**Control of volume per atom in Al8Si3C3 (Cm) by biaxial strain in the (001) plane**

The task is to determine the biaxial strain in the (001) plane at which the volume per atom of Al8Si3C3 (Cm) reaches 16.0 Å³, within 0.1 Å³. This is addressed by calculations with PET-OMat-S in UPET 0.3.1. Calculations are available only at the following settings: -2, -1, 0, +1 and +2 %.

A first calculation at -2 % yields 15.5 Å³.

At this stage the result is too low. It is known that stretching a crystal usually gives it more volume. The search therefore moves to 0 %, where the value is 15.9 Å³. The result is close enough to the target, and the search stops after two runs.